The aim is to identify which of 11 crystals that contain antimony has a maximum zone-centre phonon frequency without LO shift of 334.1 cm⁻¹, within 10.0 cm⁻¹. The maximum zone-centre phonon frequency without LO shift is calculated for one candidate at a time with PET-MAD-S 1.6+D3(BJ) in UPET.

The table below lists the volume per atom of the candidates, as determined in earlier calculations.

| candidate | volume per atom (Å³) |
|---|---|
| ZnCdSb3I (Cc) | 30.736 |
| Ga2InSb3 (Imm2) | 30.312 |
| BiSbBr6 (C2) | 34.237 |
| Al5SbAs3P (R3m) | 23.299 |
| In3SbSe4S2 (Cm) | 25.303 |
| B6Sb (R-3m) | 10.141 |
| Bi2Sb4Te7Se2 (Cm) | 32.196 |
| BiSbI6 (P312) | 41.668 |
| InBiSb4Te9 (Cm) | 32.810 |
| In3SbAsP (Cm) | 28.992 |
| SbP5 (Cm) | 21.364 |

In earlier results for crystals that contain antimony, the volume per atom and the maximum zone-centre phonon frequency without LO shift mostly move in opposite directions: a larger volume per atom goes with a lower maximum zone-centre phonon frequency without LO shift. This trend is used in selecting the next candidate.

1. Starting with ZnCdSb3I, a value of 198.6 cm⁻¹ was obtained.
2. To bring the value up, the next pick had a smaller volume per atom. It was Al5SbAs3P, whose volume per atom was 23.299 Å³, and the result was 433.1 cm⁻¹.
3. A straight line through the last two results put the target at a volume per atom of about 26.439 Å³. Of the remaining candidates, In3SbSe4S2 came nearest (25.303 Å³) and gave 304.1 cm⁻¹.

After three runs, the search was concluded. According to the guiding rule and the values computed so far, a suitable crystal would be expected to have a volume per atom in the range from 23.299 Å³ to 25.303 Å³. None of the remaining candidates lies in this range. Of the crystals examined, In3SbSe4S2 came closest, with 304.1 cm⁻¹.